Which crystal to pick among crystals that contain aluminium for a target Young's modulus

Which of 9 crystals that contain aluminium has a Young's modulus of 110.8 GPa, within 6.0 GPa? The Young's modulus was calculated with HSE12s in the unnamed code, one candidate at a time.

The table lists the volume per atom of the candidates, as obtained in earlier calculations.

```
candidate,structure,volume per atom (Å³)
AlGaCu2O4,R-3m,10.334
AlGaAg2O4,R-3m,11.378
Al4Co2RhRu,I4/mmm,12.034
Al2NiPt,Heusler,13.081
Al4Co2AgRu,I4/mmm,12.650
Al2NiAg,Heusler,13.879
AlGaAu2O4,R-3m,11.428
Al2NiCu,Heusler,12.357
Al3NiAg2,P4/mmm,14.893
```

Earlier data on crystals that contain aluminium point the way here. Those with a larger volume per atom mostly show a lower Young's modulus. First in line is Al2NiAg. Its Young's modulus is 118.6 GPa. Above the target, so the search turns to a larger volume per atom. For Al3NiAg2, with a volume per atom of 14.893 Å³, the result is 106.7 GPa. The search is finished: this is the crystal that was sought, found after two runs.